I want to know at what pressure the maximum zone-centre phonon frequency without LO shift of GeO2 (rutile) comes to 860.86 cm⁻¹, within 4.00 cm⁻¹, and I determine this from PBEsol calculations run in VASP. For this check, calculations are possible at 0, 4, 8 and 16 GPa only, and I cannot add intermediate settings.

Starting point: 16 GPa, with a result of 896.60 cm⁻¹.

The first run was at the end of the setting range, and its value was too high. With only one direction left, I moved to 4 GPa, which gave 839.05 cm⁻¹.

The straight line through the last two results meets the target at about 8.5 GPa. At 8 GPa, the closest setting, the result is 859.12 cm⁻¹.

The result is within tolerance of the target, so no further runs are needed. Total: three runs.